At which pressure does the band gap of Ga5InAs3P3 (P3m1) reach 0.836 eV, within 0.020 eV? To answer this, we ran PBE calculations in ABINIT. We only have calculations at 0, 1.5, 3 and 4.5 GPa, so those are the settings to choose from.

A first calculation at 0 GPa comes out at 0.455 eV. At the end of the range, the first run gave a value that is too low. That leaves settings on one side only. Next is 3 GPa, which gives 0.727 eV.

A linear estimate from the last two runs points to about 4.2 GPa. We use 4.5 GPa, the closest setting available, and get 0.845 eV. That result is within the tolerance, which ends the search.

For reference, this is the full set of runs, in the order in which we made them.

```
pressure (GPa)  band gap (eV)
0                       0.455
3                       0.727
4.5                     0.845
```